Finding the share of Cd replaced by Sb that gives Cd4TeSe3 (Cm) a target lattice parameter b

Which share of Cd replaced by Sb gives Cd4TeSe3 (Cm) a lattice parameter b of 4.7436 Å, within 0.0100 Å? We address this with PBE calculations in VASP 6.6.1. Calculations are available only at 0, 6.25, 12.5 and 25 %.

We begin with 0 %, which gives 4.4670 Å. Starting from the end of the range gives a value that falls short of the target. All remaining settings lie on one side. The next choice is 12.5 %, giving 4.5040 Å. The previous step helped but did not reach the target. We extend to 25 %, which gives 4.7481 Å. It matches 4.7436 Å within the tolerance. The search ends after three runs.